At which strain along [001] under uniaxial stress does the band gap of BiSbO4 (Cmmm) reach 0.452 eV, within 0.010 eV? Calculations with PBE+D3 in CP2K are used to find out. Runs can be done only at 0, +0.8, +1.6 and +2.4 %, and at no other settings.

At 0 %, the first result is 0.540 eV. Run one used an extreme setting, and its value was too high. That leaves settings on one side only, and +1.6 % comes next, giving 0.433 eV.

The target lies between the results at 0 % and +1.6 %, so the next run is at +0.8 %, between the two. It gives 0.486 eV. The target of 0.452 eV lies between what +0.8 % and +1.6 % give, and those two are neighbours, so no setting remains to try. Neither result is within tolerance. The best available is +1.6 % with 0.433 eV, and linear interpolation suggests about +1.31 %.